Screening of crystals that contain ruthenium for a prescribed shear modulus

Which of 15 crystals that contain ruthenium has a shear modulus of 69.9 GPa, within 2.0 GPa? Candidates are calculated one after another with SevenNet-0 in SevenNet.

Values of formation energy already calculated for the candidates are collected in the following table.

```
candidate   structure  formation energy (eV/atom)
ScAl2RuO6          R3                       -2.52
TiIr2RuO8        Cmm2                       -1.39
Al4AgPtRu2       R-3m                       -0.62
ZrRuPb2O6        C2/m                       -1.71
Hf3Co2RuB3       Amm2                       -0.70
CoRuSn8         I-4c2                       -0.12
YVRu2          P4/mmm                       -0.29
Nb2CuRu          Cmmm                        0.04
CoIr3Ru2         Amm2                        0.04
Ru6Si2B         P-62m                       -0.35
PdRuSiGe       Pmn2_1                       -0.52
Al4AgRhRu2       R-3m                       -0.64
Al5Ni3CuRu       P4mm                       -0.62
MnRuSn4          I422                       -0.12
Ta2Ru9W        P4/mmm                       -0.17
```

Earlier results for crystals that contain ruthenium show that those with a higher formation energy mostly have a lower shear modulus. This is used to guide the choice of candidates. Al4AgPtRu2 is calculated first, giving 33.9 GPa. The result is too low. ZrRuPb2O6, whose formation energy is lower at -1.71 eV/atom, follows and gives 56.6 GPa. From a straight line through the two latest results, a formation energy of about -2.35 eV/atom is expected. Of the remaining crystals, ScAl2RuO6 (-2.52 eV/atom) is nearest, giving 70.8 GPa. The crystal sought is thus identified after three runs.